Among 13 crystals of space group Im-3, I searched for a volume per atom of 24.3 Å³ within 0.1 Å³, running PBE+U in VASP 6.6.1 for one candidate at a time.

Known beforehand for each candidate is its mean atomic mass:

| candidate | mean atomic mass (u) |
|---|---|
| CaCr4Cu3O12 | 31.53 |
| KMn4Cr3O12 | 30.34 |
| GdRu4Sb12 | 118.98 |
| YFe4Ni3O12 | 34.02 |
| Cr7CdO12 | 33.42 |
| MgMn4Ni3O12 | 30.61 |
| Zn3Cr4CdO12 | 35.43 |
| PrFe4Co3O12 | 36.65 |
| TiMn4Fe3O12 | 31.36 |
| DyMn4Co3O12 | 37.55 |
| SrCr7O12 | 32.18 |
| BaCo3Ir4O12 | 63.75 |
| SrCo3Sn4O12 | 46.56 |

The choice is guided by earlier results for crystals of space group Im-3, where a higher mean atomic mass mostly came with a larger volume per atom. Cr7CdO12 first: 10.4 Å³. Below target, so the next candidate has a higher mean atomic mass: GdRu4Sb12 at 118.98 u. It gives 24.3 Å³. GdRu4Sb12 meets the target with 24.3 Å³, after two runs.